Matching a wanted effective electron mass within crystals that contain chlorine: a computational search

Among 9 crystals that contain chlorine, we look for an effective electron mass of 0.8 mₑ, allowing 0.1 mₑ. Candidates are calculated one after another with r2SCAN+D4 in VASP.

We start from the band gap of the candidates, as found in earlier calculations.

| candidate | structure | band gap (eV) |
|---|---|---|
| Bi4SeS3Cl4 | Pm | 2.125 |
| BiCl | C2/m | 0.748 |
| K4BrCl3 | Im-3m | 5.530 |
| BiSCl | Pnma | 2.183 |
| Cu2ICl | P4mm | 1.426 |
| Bi4Se3SCl4 | Pm | 2.022 |
| Zn3Bi2S2Cl8 | C2/m | 3.038 |
| LaClO | P4/nmm | 4.571 |
| BiSeCl | Pnma | 1.974 |

We are guided by a trend from earlier results for crystals that contain chlorine: a larger band gap mostly comes with a larger effective electron mass. The first candidate is BiSCl, with an effective electron mass of 0.6 mₑ. The result is below the target. Next is Zn3Bi2S2Cl8, with a larger band gap of 3.038 eV, giving 0.8 mₑ. This crystal is the one we were looking for, and the search ends here after two runs.